Finding the pressure at which CsPbI3 (cubic perovskite) reaches a target minimum direct gap

The task is to tune the pressure for CsPbI3 (cubic perovskite) until its minimum direct gap is 1.008 eV, give or take 0.020 eV. Each run is an LDA calculation in SIESTA 5.4.2. The setting is limited to a fixed set. It can take 0, 0.5, 1 and 2 GPa, and nothing in between.

First run: 2 GPa. Result: 0.710 eV.

As the first run was made at an end of the range and fell short, there is just one direction left to explore. Trying 1 GPa gives 0.859 eV.

The last two runs define a straight line. It meets the target at roughly 0.00 GPa. At 0 GPa, the nearest setting, we get 1.018 eV.

This meets the target of 1.008 eV. The search took three runs.

Below are all the runs from above. They appear in the order in which they were made.

```
pressure (GPa)  minimum direct gap (eV)
2                                 0.710
1                                 0.859
0                                 1.018
```